Finding the thickness of a film with (11-20) faces that gives Sc2SeC (R3m) its wanted mean nearest-neighbour distance

This search asks at which thickness of a film with (11-20) faces Sc2SeC (R3m) reaches a mean nearest-neighbour distance of 2.249 Å, within 0.002 Å. The unnamed code with PBE supplies the values. Only the settings 5.7, 7.6, 9.5 and 11.4 Å are available for a run, and the search stays within them.

At 7.6 Å, the first calculation yields 2.206 Å.

Too low, and with only one run we cannot yet choose a direction. At 11.4 Å, the second run yields 2.250 Å. That is close enough to the target of 2.249 Å, and the search ends here.